To find the thickness of a film with (001) faces that gives AlNi (P2_13) a mean nearest-neighbour distance of 2.4133 Å within 0.0020 Å, I ran a series of PW91 calculations with VASP 6.6.1. Only a fixed set of settings could be run, namely 4.6, 6.9, 9.3 and 11.6 Å.

I began at 4.6 Å, which gave 2.3729 Å. At the extreme setting used first, the result came out too low. This left settings on one side only, and the following run, at 9.3 Å, gave 2.4087 Å. Going further in the same direction, to 11.6 Å, gave 2.4131 Å. The result meets the target of 2.4133 Å within the tolerance, which ended the search after three runs.